The aim is to find which of 10 crystals of space group P-6m2 has a volume per atom of 39.0 Å³, within 1.0 Å³. The volume per atom is calculated for one candidate at a time with PBE in VASP 6.6.1. The mean atomic mass is already known for each candidate and is listed in the table below.

| candidate | mean atomic mass (u) |
|---|---|
| CaLi6N2 | 12 |
| PdGe5 | 78 |
| NaTaO | 73 |
| Na4Au | 58 |
| GaAgI3 | 112 |
| Ti2Ru | 66 |
| PrAgC | 87 |
| Ti2NbC3 | 37 |
| Ti5Si | 45 |
| NaB4 | 13 |

Earlier results for crystals of space group P-6m2 show that those with a higher mean atomic mass mostly have a larger volume per atom. This was used to guide the choice of the next candidate.

We start with NaB4, which gives a volume per atom of 17.4 Å³.

Too low, so a crystal with a higher mean atomic mass is tried: PrAgC, at 87 u, which gives 18.2 Å³.

The value lies below the target. The next candidate, GaAgI3, has a higher mean atomic mass of 112 u and gives 38.5 Å³.

This crystal meets the target within the tolerance, which ended the search after three runs.